Search over biaxial strain in the (001) plane for a target mean nearest-neighbour distance in TaAlO4 (Cmc2_1)

This search looks for the biaxial strain in the (001) plane at which TaAlO4 (Cmc2_1) has a mean nearest-neighbour distance of 1.8557 Å, within 0.0007 Å. Each run uses PET-OMat-S in UPET. Runs are available only at -1.5, -0.75, 0, +0.75 and +1.5 %.

The first run, at -1.5 %, gives 1.8409 Å. The last result was too low. The next setting was chosen on the side indicated by a known effect. That effect is that stretching a crystal usually moves its atoms apart. With 0 %, the value is 1.8491 Å. A linear estimate from the last two runs puts the target near +1.21 %. The closest setting is +1.5 %, which gives 1.8557 Å. No further runs are needed. The tolerance is met.